To find which of 11 crystals that contain silver has a Debye temperature of 293.81 K within 10.00 K, we run MACE-MPA-0 calculations in MACE, one candidate at a time.

For reference, the following table lists the mean nearest-neighbour distance of each candidate, taken from earlier calculations.

\begin{tabular}{lr}
\hline
candidate & mean nearest-neighbour distance (Å) \\
\hline
Ta2CuAgO6 (R32) & 2.05 \\
LiTaNbAgO6 (R3) & 1.99 \\
InCuAg2 (Pmm2) & 2.87 \\
AlCuAgPt (Pmmm) & 2.65 \\
AlInAg2Te4 (P222\_1) & 2.75 \\
Cs2CuAgO2 (C2/m) & 2.28 \\
Nb2Co3Ag (R-3m) & 2.56 \\
Al2CuAgTe4 (I-42m) & 2.64 \\
CoCu2Ag2Rh3 (P1) & 2.58 \\
Al4Ni3Cu3Ag2 (P3m1) & 2.48 \\
Zn3Ag3Sn2 (Pm) & 2.78 \\
\hline
\end{tabular}

The choice is guided by earlier results for crystals that contain silver: those whose mean nearest-neighbour distance is larger mostly have a Debye temperature that is lower.

Starting with CoCu2Ag2Rh3, the calculation gives 307.98 K.

The last result is too high, which points to a crystal with a larger mean nearest-neighbour distance. For AlCuAgPt, with 2.65 Å, we get 287.51 K.

This crystal fits the target of 293.81 K, which ends the search.